Calculations with PBE, performed in SIESTA 5.4.2, are used to locate the biaxial strain in the (010) plane at which SrTiAl2O6 (Imm2) has a minimum direct gap of 2.18 eV, within 0.01 eV. Within this study, a crystal can be computed at -3, -2, -1 and 0 % only.

A first calculation at -2 % yields 2.15 eV. This is too low, and a single run does not show which way to go, so a second run is made at 0 %. It gives 2.09 eV. A straight line through the previous two results meets the target at approximately -3.0 %. Running at the nearest available setting, -3 %, gives 2.18 eV. With this result inside the tolerance, the search is complete after three runs.